The task is to locate the pressure at which SbSeS (C2/m) reaches a band gap of 1.06 eV, with a tolerance of 0.01 eV. Calculations were done with LAK in VASP 6.6.1. Relaxation of the crystal structures had been carried out with PBE+D3(BJ) beforehand. Runs are available only at 0, 0.5, 1 and 1.5 GPa.

At 1 GPa, the starting point, the result is 1.00 eV.
The result falls short of the target, and a single run cannot tell which way to move. At 0 GPa, the second run gives 1.11 eV.
On a linear estimate the target lies at about 0.45 GPa. Running at the nearest available setting, 0.5 GPa, yields 1.06 eV.
Since this is within tolerance, the search ends after three runs.

The table below gives every run from this memo, in order of execution.

```
pressure (GPa)  band gap (eV)
1                        1.00
0                        1.11
0.5                      1.06
```